Selecting among crystals that contain zinc by minimum direct gap

Goal: a minimum direct gap of 1.4 eV, within 0.1 eV, among 12 crystals that contain zinc. Candidates are run singly with LDA in Quantum ESPRESSO. Before the calculations, each structure was relaxed with PBEsol.

The candidates, with their known mean atomic mass:

<table>
<tr><th>candidate</th><th>structure</th><th>mean atomic mass (u)</th></tr>
<tr><td>ZnBe2N2</td><td>P-3m1</td><td>22.28</td></tr>
<tr><td>MgZnSe2</td><td>P3m1</td><td>61.91</td></tr>
<tr><td>ZnS</td><td>wurtzite</td><td>48.72</td></tr>
<tr><td>ZnSe</td><td>wurtzite</td><td>72.18</td></tr>
<tr><td>Zn4Te3S</td><td>Pmm2</td><td>84.55</td></tr>
<tr><td>MgZnTl2H6</td><td>Fm-3m</td><td>50.45</td></tr>
<tr><td>ZnPbS2</td><td>Cm</td><td>84.17</td></tr>
<tr><td>Ba2ZnN2</td><td>I4/mmm</td><td>73.61</td></tr>
<tr><td>ZnCd2Te3</td><td>Cmc2_1</td><td>112.17</td></tr>
<tr><td>MgZnO2</td><td>Pmn2_1</td><td>30.42</td></tr>
<tr><td>ZnPb5SeS5</td><td>P2</td><td>111.72</td></tr>
<tr><td>ZnCd3Se4</td><td>P-43m</td><td>89.81</td></tr>
</table>

Earlier results for crystals that contain zinc show that those with a higher mean atomic mass mostly have a smaller minimum direct gap. This guides the choice of the next candidate.

The search starts with ZnS: minimum direct gap is 2.0 eV. To bring the value down, ZnSe (mean atomic mass 72.18 u, so higher) is tried: 1.1 eV. From a straight line through the last two points, the target lies at a mean atomic mass of roughly 64.36 u. MgZnSe2, with 61.91 u, comes closest and gives 1.4 eV. The target is met within the tolerance, and this crystal ends the search.